The task is to pick, from 12 sheets that contain selenium, a crystal whose effective electron mass is 0.251 mₑ, give or take 0.030 mₑ. Each candidate is calculated in turn with r2SCAN+D3(BJ), using the unnamed code.

The table below lists the minimum direct gap of each candidate, known from earlier calculations.

| candidate | form | minimum direct gap (eV) |
|---|---|---|
| Sb6Te4Se4S | single layer | 1.1 |
| SiSeS | 3 layers | 1.3 |
| ScSiSe3 | 4 layers | 1.6 |
| Nb2SeS3Br4 | 2 layers | 1.6 |
| Mo3TeSeS4 | single layer | 1.6 |
| Mo2SeS3 | single layer | 1.7 |
| ZnSnSe2 | single layer | 1.7 |
| Sb4Se3S3 | single layer | 1.0 |
| AsSe2 | single layer | 2.2 |
| GaIn3Se3S | single layer | 2.2 |
| Bi3SbTe3Se3 | 2 layers | 0.7 |
| WMoSe3S | 4 layers | 0.8 |

Among sheets that contain selenium, a larger minimum direct gap mostly goes together with a larger effective electron mass, as earlier results show. This gives us a useful hint for choosing the next candidate. First we take AsSe2, for which the effective electron mass is 0.815 mₑ. To bring the value down, a crystal with a smaller minimum direct gap is needed. SiSeS, with a minimum direct gap of 1.3 eV, gives 0.258 mₑ. This falls within the tolerance, so the search is complete after two runs, and this crystal is our answer.